TiNiSi2 (P4/mmm), strain normal to the plane. Want -2.39 %, within 0.30 %. Will scan biaxial strain in the (001) plane. PBEsol calculations in VASP. The available settings are -3, -1.5, +1.5 and +3 %. Nothing in between can be run.

At -3 % the value is 2.49 %. So far the value is too high. We know that a crystal that is stretched in a plane usually gets thinner across it. That points to -1.5 %, which gives 1.27 %. A line through the last two points hits the target near +3.0 %. Closest option is +3 %. Got -2.56 %. That is within the tolerance. We stop here.